# Search over strain along [1-100] under uniaxial stress for a given volume per atom of ZnCdSe2 (P3m1)

Using VASP with PBEsol, a series of runs is made to locate the strain along [1-100] under uniaxial stress at which the volume per atom of ZnCdSe2 (P3m1) matches 24.971 Å³ to within 0.010 Å³. Calculations can be run only at the following settings: -3, -2, -1 and 0 %.

The first run, at 0 %, gives 25.235 Å³.

It is known that stretching a crystal usually gives it more volume. With the present value too high, the search therefore moves to -2 %, which returns 25.056 Å³.

Fitting a straight line to the last two results puts the target at roughly -2.9 %. The closest setting that can be used is -3 %, and it gives 24.965 Å³.

This falls within tolerance, so the search is complete after three runs.

The runs described above are listed in the table below in the order in which they were carried out.

| strain (%) | volume per atom (Å³) |
|---|---|
| 0 | 25.235 |
| -2 | 25.056 |
| -3 | 24.965 |